Aim: to find the strain along [001] under uniaxial stress at which the band gap of BaCaCl2F2 (P4mm) reaches 6.46 eV, within 0.01 eV. Method: HSE06@PBE calculations in GPAW. Before these calculations, all structures were relaxed with LDA. No setting other than -1.6, -0.8, 0, +0.8 and +1.6 % can be used in the runs.

At 0 % the first result is 6.51 eV. With the result above the target and only one point available, a probe at -0.8 % follows and yields 6.53 eV.

Drawing a straight line through the two latest results puts the target near +2.00 %, so the next run is at +1.6 %. It gives 6.46 eV. With this result inside the tolerance, the search is concluded.